**Finding the volume per atom that gives Sc (bcc) the wanted pressure**

So, for Sc (bcc), we're looking for the volume per atom where the pressure comes out at -1.0 GPa, within 0.4 GPa. Each run is an RPBE calculation in the unnamed plane-wave code. Here the choice is fixed in advance: a run is possible at 22.821, 24.894, 25.931, 26.97, 28.007 and 29.045 Å³ and at no other setting.

At 28.007 Å³, the first calculation comes out at -3.4 GPa. So far the result is too low. We know that a smaller volume means a higher pressure. That points us to 24.894 Å³, which comes out at 2.1 GPa.

A linear estimate from the last two runs points to about 26.6 Å³. Taking the nearest available setting, 26.97 Å³, we get -1.8 GPa. With the target somewhere between 24.894 Å³ and 26.97 Å³, we pick 25.931 Å³ between them, and the result is 0.0 GPa. So the search ends without a hit. 25.931 Å³ and 26.97 Å³ are neighbours, and -1.0 GPa falls between their results, but neither is within the tolerance. The closer one is 26.97 Å³, at -1.8 GPa. A straight line between the two reaches -1.0 GPa at about 26.5 Å³.

Putting it all together, this table has each run in sequence, first to last.

```
volume per atom (Å³)  pressure (GPa)
28.007                          -3.4
24.894                           2.1
26.97                           -1.8
25.931                           0.0
```